For NbCoRhRu (Pmmm), the mean nearest-neighbour distance depends on the biaxial strain in the (001) plane. The aim is to find the setting that gives 2.656 Å within a tolerance of 0.003 Å, and PBEsol calculations in Quantum ESPRESSO are used for this. The settings at which a calculation may be performed are restricted to 0, +1.5, +3 and +4.5 %.

First, the calculation is carried out at +4.5 %. The result is 2.671 Å. The next setting is fixed by the observation that stretching a crystal usually moves its atoms apart. As the present value is too high, the run is made at +1.5 %. It gives 2.667 Å.

The last step went in the right direction but not far enough, so the setting is moved further, to 0 %. This gives 2.650 Å. No setting meets the tolerance. The neighbouring settings 0 % and +1.5 % give results on either side of 2.656 Å, and the nearer of them, from 0 %, is 2.650 Å. Linear interpolation between the two places the target at about +0.5 %.

All runs described above are listed below in the order in which they were carried out.

| strain (%) | mean nearest-neighbour distance (Å) |
|---|---|
| 4.5 | 2.671 |
| 1.5 | 2.667 |
| 0 | 2.650 |